One at a time, candidates from 13 gold-doped crystals are calculated with PET-OMAD-S in UPET 0.3.1 until one shows a change in volume per atom of -2.2 %, within 0.1 %. Previous calculations provide the distance to the site's neighbours for all candidates.

\begin{tabular}{lrrr}
\hline
candidate & crystal structure & defect & mean distance to neighbours (Å) \\
\hline
LaRu2Si2 & I4/mmm & Au-doped, cell of 25 atoms & 2.51 \\
CdZnS2 & P-4m2 & Au-doped, cell of 32 atoms & 2.45 \\
Cu2HgSiTe4 & I-42m & Au-doped, cell of 40 atoms & 2.72 \\
Y2CoAgSb2 & R3m & Au-doped, cell of 24 atoms & 2.88 \\
Mg & fcc & Au-doped, cell of 27 atoms & 3.06 \\
Zr3Tl & Pm-3n & Au-doped, cell of 32 atoms & 3.05 \\
NiSi3P4 & I-42m & Au-doped, cell of 32 atoms & 2.36 \\
PdPtSi & half-Heusler & Au-doped, cell of 24 atoms & 2.50 \\
Mg2Pb4SeS5 & P3m1 & Au-doped, cell of 36 atoms & 2.88 \\
PdPt & R-3m & Au-doped, cell of 32 atoms & 2.77 \\
NiPdSi2 & P2\_1/m & Au-doped, cell of 32 atoms & 2.65 \\
AgW4 & I4/mmm & Au-doped, cell of 25 atoms & 2.96 \\
Ag5Pb2O6 & P-31m & Au-doped, cell of 26 atoms & 2.32 \\
\hline
\end{tabular}

Earlier results for gold-doped crystals show that those with a larger distance to the site's neighbours mostly have a smaller change in volume per atom. This relation guides the choice among the candidates.

1. The search starts with Au-doped Cu2HgSiTe4, which gives -0.8 %.
2. To bring the value down, a crystal with a larger distance to the site's neighbours is needed. Au-doped Zr3Tl, with 3.05 Å, gives -0.9 %.
3. Since the value is too high, Au-doped Mg is chosen next for its larger distance to the site's neighbours of 3.06 Å. It yields -2.3 %.

It is thus the crystal that was looked for.